**Screening crystals of space group P-6m2 that contain ruthenium by density**

The question is which of 12 crystals of space group P-6m2 that contain ruthenium has a density of 7.487 g/cm³, to within 0.300 g/cm³. We answer it with PET-OMat-S calculations in UPET, one candidate at a time. Each candidate's mean atomic mass, known in advance, appears in the table below.

| candidate | mean atomic mass (u) |
|---|---|
| TaRuN2 | 77.5 |
| Al5Co3Ru2 | 51.4 |
| RhRu3 | 101.5 |
| NbRu4MoC6 | 55.4 |
| IrRu3 | 123.9 |
| CoRu3 | 90.5 |
| CoRhRu2 | 91.0 |
| Fe7Ru | 61.5 |
| Al3Ru | 45.5 |
| NiPtRu2 | 114.0 |
| Ru2SiSn | 87.2 |
| RuWCN | 77.7 |

In earlier results for crystals of space group P-6m2 that contain ruthenium, the density is mostly higher where the mean atomic mass is higher. This guides which candidate we examine next. A first calculation for Al3Ru gives 4.896 g/cm³. Being below the target, this points to a crystal with a higher mean atomic mass, and Fe7Ru, at 61.5 u, yields 9.463 g/cm³. The last two results place the target at a mean atomic mass of about 54.6 u on a straight line. Nearest among the remaining crystals is NbRu4MoC6 (55.4 u), which gave 9.061 g/cm³. Being above the target, this points to a crystal with a lower mean atomic mass, and Al5Co3Ru2, at 51.4 u, yields 6.159 g/cm³. Search terminated without result. From the results so far and the search rule, the sought crystal should have a mean atomic mass between 51.4 u and 55.4 u. None of the untried candidates falls in this interval. Closest value obtained: 6.159 g/cm³, for Al5Co3Ru2.